**A target bulk modulus among crystals that contain cadmium**

Goal: a bulk modulus of 101.00 GPa (tolerance 4.00 GPa) among 10 crystals that contain cadmium. Method: SevenNet-0 in SevenNet 0.13.0, one candidate per run. I start from the formation energy of the candidates, which earlier calculations have already determined. The values are listed below.

| candidate | formation energy (eV/atom) |
|---|---|
| Mg3CdSiSnO8 (R3m) | −2.219 |
| CdF2 (fluorite) | −2.157 |
| CdSnO3 (R-3) | −1.473 |
| Cd2SeS (P3m1) | −0.630 |
| Li6Ga5Cd (P3m1) | −0.311 |
| Mg2ZnCd3S6 (P2/m) | −0.781 |
| Mg2Zn3CdO6 (P31m) | −1.793 |
| Mg3CdO4 (P3m1) | −2.216 |
| MgZn2Cd3O6 (P3m1) | −1.412 |
| Mg2Cd2TeSe3 (P3m1) | −0.858 |

I guide the choice by a trend seen in earlier results for crystals that contain cadmium: those with a higher formation energy mostly have a lower bulk modulus. I began with CdF2, whose bulk modulus I calculated as 88.14 GPa. The result is below the target. Next came Mg3CdSiSnO8, with a lower formation energy of −2.219 eV/atom, which gave 136.42 GPa. To bring the value down, I picked Mg3CdO4, with a higher formation energy (−2.216 eV/atom), and got 102.61 GPa. This is the crystal the search was meant to find, and no further candidates need checking.